Screening crystals of space group R3m by elastic constant C12

This entry follows a search among 10 crystals of space group R3m for an elastic constant C12 of 22 GPa, to within 1 GPa. Each candidate was calculated in turn with r2SCAN+D3(BJ) in VASP 6.6.1.

The formation energy of each candidate is known from earlier calculations and listed below.

```
candidate	formation energy (eV/atom)
Al2TeSe	-0.5849
TeCO	-0.1259
In2TeSe	-0.5358
SeCO	-0.3526
BiSbTe3	-0.1980
Ga2TeSe	-0.5179
CSO	-0.5890
BiSbSe3	-0.3517
GaInSe2	-0.6429
WS2	-0.9801
```

The choice is guided by earlier results for crystals of space group R3m. In these, crystals with a higher formation energy mostly have a lower elastic constant C12.

Starting with WS2, the calculated elastic constant C12 is 61 GPa.

Since the value is too high, the next candidate should have a higher formation energy. That is SeCO, at -0.3526 eV/atom, and it yields 4 GPa.

Drawing a straight line through the two most recent results gives a formation energy of roughly -0.5508 eV/atom. Among those left, In2TeSe (-0.5358 eV/atom) is nearest, and its result is 19 GPa.

The last two results, joined by a straight line, suggest a formation energy of about -0.5724 eV/atom. The nearest candidate still available is Al2TeSe at -0.5849 eV/atom. It gives 22 GPa.

That matches the target of 22 GPa, and the search ends with this crystal.